This search looks for the pressure that gives Pd (fcc) an entropy at 298 K of 34.17 J/(K·mol of atoms), within 0.10 J/(K·mol of atoms). All runs use PBEsol in VASP 6.6.1. Calculations can be done for 0, 2, 4, 6 and 8 GPa and for no other settings.

The first run is at 0 GPa. It gives 36.08 J/(K·mol of atoms). An extreme setting was used for the first run. The value it gave was too high. The search can only move one way from there. 2 GPa came next. It gave 35.54 J/(K·mol of atoms).

A straight line through the last two runs reaches the target at about 7.1 GPa. The nearest available setting is 8 GPa. It gives 34.15 J/(K·mol of atoms). This lies within the tolerance. The search ends.